This section determines the biaxial strain in the (100) plane for which ZrTi3Se8 (P-4m2) attains a density of 5.53 g/cm³, to within 0.02 g/cm³, using PBEsol calculations in VASP. For this question, the available settings are -2, -1, 0, +1 and +2 %. Runs at any setting in between cannot be made.

The search begins at +2 %, where the result is 5.17 g/cm³. So far the value is too low. Since stretching a crystal usually lowers its density, the next setting should lie on the side that corrects this, and +1 % was chosen. It gave 5.25 g/cm³. By a linear estimate from the two most recent runs, the target lies at about −2.5 %. The calculation at the nearest available setting, −2 %, gives 5.54 g/cm³. This is close enough to the target to end the search, which took three runs in total.

The table below lists all of the runs described above, in the order in which they were carried out.

| strain (%) | density (g/cm³) |
|---|---|
| 2 | 5.17 |
| 1 | 5.25 |
| −2 | 5.54 |